To find the uniaxial strain along z at which the energy above the undeformed crystal of SnO (P4/nmm) comes to 1.0 meV/atom (within 0.2 meV/atom), I did a series of PBEsol calculations with the unnamed code. For the setting itself, the options are limited to -3, -2.4, -1.8, -1.2 and -0.6 %.

First I tried -2.4 % and got 1.9 meV/atom. With the current value too high, and given that the energy rises as the crystal is deformed further, the sensible next step was -1.2 %. It produced 0.5 meV/atom. The results at -2.4 % and -1.2 % bracket the target, so -1.8 % came next. That gave 1.1 meV/atom. Since that falls inside the tolerance, no further runs were needed. In total it took three runs.